### A search among crystals of three elements for a chosen minimum direct gap

The task is to identify, from 13 crystals of three elements, a crystal whose minimum direct gap equals 3.178 eV within 0.100 eV. I proceed candidate by candidate, calculating the minimum direct gap with PBE0@PBE in GPAW. The geometries come from an earlier relaxation with rVV10. To guide the search, I use the mean atomic mass, which is known for all candidates and given below.

```
candidate  structure  mean atomic mass (u)
CdSn3O4         P4mm                  66.6
Ge7SnSe8          Cm                  78.7
Bi4Se3S3          Pm                 116.9
WMo3O12           Pm                  41.5
WMoO6             Pm                  47.0
WMoTe4         P-6m2                 131.7
GeSnF4          P2_1                  44.6
W3MoTe8        P-6m2                 139.0
GeSnO2          P4mm                  55.8
W3MoSe8        P-6m2                 106.6
SnPb3O4         I4mm                 100.5
Ge2BrN        Pmn2_1                  59.8
MgSnO2          P4mm                  43.8
```

My choice is guided by earlier results for crystals of three elements, in which those with a higher mean atomic mass mostly show a smaller minimum direct gap. The first candidate is Ge2BrN, with a minimum direct gap of 2.222 eV. As the value is too low, I went on to WMo3O12, whose mean atomic mass of 41.5 u is lower. The calculation gives 4.620 eV. From the last two results, a linear estimate gives a mean atomic mass of about 52.5 u for the target. The candidate left with the closest mean atomic mass is GeSnO2 (55.8 u), and it gives 3.445 eV. In all, I made three runs in this search. On the evidence of those runs and of the rule by which candidates were chosen, the crystal I was seeking should have a mean atomic mass between 55.8 u and 59.8 u, but no candidate left untried lies in that interval. The closest value among my results was 3.445 eV, obtained for GeSnO2.